Screening sheets that contain oxygen for a given ionisation energy

Search over 9 sheets that contain oxygen for an ionisation energy of 5.5 eV, within 0.1 eV. Method: HSE06@PBE. Program: GPAW. One candidate per run. Geometries were not relaxed here. They were taken from a relaxation with r2SCAN+rVV10. The band gap of each candidate is known from earlier calculations. The table lists them.

```
candidate          form  band gap (eV)
SnPHO3     single layer           5.11
SnPbO2         2 layers           1.97
NbSn2BiO6  single layer           3.93
Hg2MoO4        2 layers           3.07
GeO            2 layers           2.26
B2O3           4 layers           6.84
MgH2O2     single layer           4.97
CdH2O2         4 layers           3.46
HfSnO3     single layer           4.67
```

Among sheets that contain oxygen, those with a larger band gap mostly have a higher ionisation energy. The search uses this.

1. The search starts with Hg2MoO4. The result is 7.3 eV.
2. This is too high. The next candidate is SnPbO2, whose band gap is smaller, at 1.97 eV. It gives 4.7 eV.
3. Linear estimate: a band gap of about 2.31 eV. Nearest remaining candidate: GeO, with 2.26 eV. Result: 5.5 eV.

That matches 5.5 eV. Search done after three runs.